**Picking one of the crystals of space group C222 that contain gold by its formation energy**

The search runs over 14 crystals of space group C222 that contain gold. The target formation energy is -0.0616 eV/atom, within 0.0070 eV/atom. One candidate at a time gets a PBEsol calculation in GPAW 26.7.0.

The table below lists the volume per atom for each candidate. These values come from earlier calculations.

| candidate | volume per atom (Å³) |
|---|---|
| AgAuSn8 | 24.81 |
| AuPdSn4Sb4 | 24.60 |
| AuPdSn8 | 24.09 |
| CuAuSn8 | 24.00 |
| CoAuSn8 | 23.09 |
| CdAuSn8 | 25.54 |
| AuSn8Sb | 26.54 |
| CdAuPb8 | 28.73 |
| AgAuBi8 | 29.02 |
| In8CuAu | 23.25 |
| NiAuSn8 | 23.43 |
| TiAl8Au3 | 17.48 |
| Al8Cu2AgAu | 16.00 |
| In8CdAu | 24.78 |

Among crystals of space group C222 that contain gold, earlier results link the two properties. A larger volume per atom mostly comes with a higher formation energy. That guides the next choice.

We calculate TiAl8Au3 first and get -0.1641 eV/atom. Too low. We move to In8CuAu, whose volume per atom is larger at 23.25 Å³. That gives -0.0635 eV/atom. This is close enough to -0.0616 eV/atom. So this crystal is the one we wanted.